# Finding the strain along [11-20] under uniaxial stress that sets the mean nearest-neighbour distance of NbWTeS3 (P-6m2)

Which strain along [11-20] under uniaxial stress brings the mean nearest-neighbour distance of NbWTeS3 (P-6m2) to 2.5229 Å? We accept results within 0.0007 Å. Each run is done with VASP at the PBE+D3(BJ) level. Runs are only possible at -2.4, -1.6, -0.8 and 0 %.

At 0 %, the first calculation gives 2.5277 Å. The search stands at a value that is too high. It is known that stretching a crystal usually moves its atoms apart. Following that, the next setting is -1.6 %. It gives 2.5210 Å. Drawing a straight line through the last two results gives about -1.15 %. The next run is at -0.8 %, the nearest option. The result is 2.5243 Å. None of the available settings hits the target of 2.5229 Å. It sits between the results for the adjacent settings -1.6 % and -0.8 %. Both are outside the tolerance. Of the two, -0.8 % is closer, with 2.5243 Å. Linear interpolation reaches the target at about -1.14 %.